# ScGaO3 (R32): the biaxial strain in the (0001) plane for a given strain normal to the plane

The question is which biaxial strain in the (0001) plane brings the strain normal to the plane of ScGaO3 (R32) to 2.2 % within 0.2 %. It is answered by runs with PBE in VASP. Runs are possible only at -2.4, -1.2, +1.2 and +2.4 %.

The search starts at −1.2 %. The result is 1.0 %. So far the value is too low. It is known that a crystal that is stretched in a plane usually gets thinner across it. This points to −2.4 % as the next setting. The result is 2.1 %. This meets the target of 2.2 %. The search took two runs.